The aim is to identify which of 13 films that contain oxygen has a band gap of 3.5 eV, within 0.2 eV. The band gap is calculated for one candidate at a time with r2SCAN in VASP 6.6.1.

For each candidate, the mean nearest-neighbour distance has been obtained in earlier calculations. These values are listed here.

\begin{tabular}{lrrr}
\hline
candidate & crystal structure & film & mean nearest-neighbour distance (Å) \\
\hline
LuYO3(11-20) & P3m1 & 5.5 Å & 2.130 \\
LaCuSeO(100) & P4/nmm & 6.0 Å & 2.330 \\
Mg2Ge3O8(100) & C2/m & 9.7 Å & 1.883 \\
TaAlO4(110) & I4\_1md & 4.6 Å & 1.835 \\
Al2Ge2O7(001) & C2/c & 4.6 Å & 1.690 \\
Mg4ZnO5(100) & C2/m & 8.6 Å & 1.957 \\
SrZrO2(11-20) & R3m & 5.5 Å & 2.079 \\
Li2SiO3(110) & Cmc2\_1 & 9.2 Å & 1.686 \\
Y2HfO5(001) & Cmcm & 16.1 Å & 2.094 \\
TiRuO4(001) & P2\_1/c & 9.7 Å & 1.866 \\
Ba2YNbO6(110) & Fm-3m & 11.9 Å & 2.156 \\
CdO(110) & rock salt & 5.0 Å & 2.311 \\
ZnO(110) & zinc blende & 11.3 Å & 1.934 \\
\hline
\end{tabular}

Earlier results for films that contain oxygen show that those with a larger mean nearest-neighbour distance mostly have a smaller band gap. This is used to guide the choice of candidates. Starting with Ba2YNbO6(110), a value of 3.0 eV was obtained. As the last result is too low, Y2HfO5(001), with a smaller mean nearest-neighbour distance (2.094 Å), was calculated next and gave 3.6 eV. The target of 3.5 eV is thereby met within the tolerance, and this crystal is identified as the one sought.